## Selecting one of the crystals of four elements by its elastic constant C12

A crystal with an elastic constant C12 of 153.64 GPa, within 5.00 GPa, is sought among 11 crystals of four elements. One candidate at a time is calculated with MACE-MPA-0 in MACE. Earlier calculations provide the volume per atom for every candidate. The following table collects these values.

```json
[
  {"candidate": "HfGe2SnO6", "structure": "P4/m", "volume per atom (Å³)": 12.87},
  {"candidate": "ZnCdHgTe3", "structure": "P3m1", "volume per atom (Å³)": 34.52},
  {"candidate": "GaInSbN", "structure": "R3m", "volume per atom (Å³)": 22.22},
  {"candidate": "ScAl2GaS6", "structure": "R3", "volume per atom (Å³)": 18.72},
  {"candidate": "SrMgCuP2", "structure": "P3m1", "volume per atom (Å³)": 21.42},
  {"candidate": "FeNi2AsO6", "structure": "R3", "volume per atom (Å³)": 10.02},
  {"candidate": "Zn2CdCu2O5", "structure": "R3m", "volume per atom (Å³)": 12.97},
  {"candidate": "Sr2MgReO6", "structure": "Fm-3m", "volume per atom (Å³)": 12.77},
  {"candidate": "Na2CdSnO4", "structure": "P-6m2", "volume per atom (Å³)": 15.44},
  {"candidate": "LaSc2InO6", "structure": "R3", "volume per atom (Å³)": 14.59},
  {"candidate": "Ti2MnZnO6", "structure": "R3", "volume per atom (Å³)": 11.07}
]
```

Earlier results for crystals of four elements show that those with a larger volume per atom mostly have a lower elastic constant C12. This guides the choice among the candidates.

1. Starting with Na2CdSnO4, the result is 89.27 GPa.
2. Too low a result calls for a smaller volume per atom. The candidate FeNi2AsO6, at 10.02 Å³, gives 162.66 GPa.
3. A linear estimate gives a volume per atom of about 10.69 Å³. Among the remaining candidates, Ti2MnZnO6 comes closest at 11.07 Å³. It gives 151.34 GPa.

This crystal is the one that was sought. Its value matches the target of 153.64 GPa within the tolerance.